**Adjusting the strain along [100] under uniaxial stress to obtain a given volume per atom in GaIn3As3P (Pmm2)**

To find the strain along [100] under uniaxial stress for which the volume per atom of GaIn3As3P (Pmm2) is 27.56 Å³ (within 0.02 Å³), I ran a series of PET-OMat-S calculations in UPET. Only -1.5, -0.75, 0, +0.75 and +1.5 % can be used as settings.

I started at 0 %, which gives 27.36 Å³.

I found the value to be too low. As stretching a crystal usually gives it more volume, the next setting to try was +0.75 %, and it gave 27.46 Å³.

A linear estimate from the last two points gives about +1.50 %, so I chose the nearest available setting, +1.5 %. This yields 27.55 Å³.

This is within the tolerance of the target, so I stopped the search here.